Our question is simple to state: what pressure brings the lattice parameter c of AlBN2 (P-62m) to 6.1365 Å, to within 0.0200 Å? Calculations with LDA in CP2K will tell us. Runs are available at 0, 1, 2 and 4 GPa and at no other settings.

Our starting point is 0 GPa, which gives 6.2907 Å.

The result is too high, and pressure usually shortens the lattice parameters. Following that, we choose 1 GPa for the next run and obtain 6.1361 Å.

This lies within the tolerance, so we are done.